Target: a density of 2.14 g/cm³ for SiO2 (C2/c), within 0.01 g/cm³. Setting: biaxial strain in the (001) plane. Method: PBE in GPAW. The available settings are limited to -2.25, -1.5, -0.75 and 0 %.

The search opens with a run at -0.75 %. The result is 2.18 g/cm³. So far the result is too high, and stretching a crystal usually lowers its density. That points to 0 %, and the run there gives 2.14 g/cm³. That falls within tolerance, which finishes the search in two runs.